Among 11 crystals of space group C2/m that contain oxygen, one with a maximum zone-centre phonon frequency without LO shift of 529 cm⁻¹, within 10 cm⁻¹, is sought. Calculations with MACE-MPA-0 in MACE are run one candidate at a time. Earlier calculations report the bulk modulus for all candidates. The values are collected in the following table.

| candidate | bulk modulus (GPa) |
|---|---|
| Ba4TaGaO8 | 97 |
| Bi4SbBrO4 | 67 |
| ZrSiSn2O8 | 190 |
| Ga2In2SiO8 | 143 |
| TiRu3O8 | 215 |
| NaLiTi2O4 | 132 |
| Hf5As5O2 | 123 |
| LiAg3Rh2O6 | 92 |
| Ba4NbInO8 | 96 |
| Bi4TeSeO4 | 86 |
| Mg2ZnHg3O6 | 89 |

For crystals of space group C2/m that contain oxygen, earlier results link the bulk modulus and the maximum zone-centre phonon frequency without LO shift. A higher bulk modulus mostly means a higher maximum zone-centre phonon frequency without LO shift. The choice of candidates follows this rule.

1. For Ba4NbInO8, the first candidate, the calculated maximum zone-centre phonon frequency without LO shift is 684 cm⁻¹.
2. This is too high, so the next candidate has a lower bulk modulus: Bi4SbBrO4, with 67 GPa. It gives 434 cm⁻¹.
3. A linear estimate from the last two results gives a bulk modulus of about 78 GPa. The closest remaining candidate is Bi4TeSeO4, at 86 GPa. It gives 412 cm⁻¹.
4. The result for Bi4TeSeO4 moved away from the target, against the rule of thumb. So the bulk modulus is not all that counts. The search goes on. Since the value is too low, we move to a higher bulk modulus. The candidate is LiAg3Rh2O6 (92 GPa), which gives 525 cm⁻¹.

The value fits the target within the tolerance. The search ends after four runs.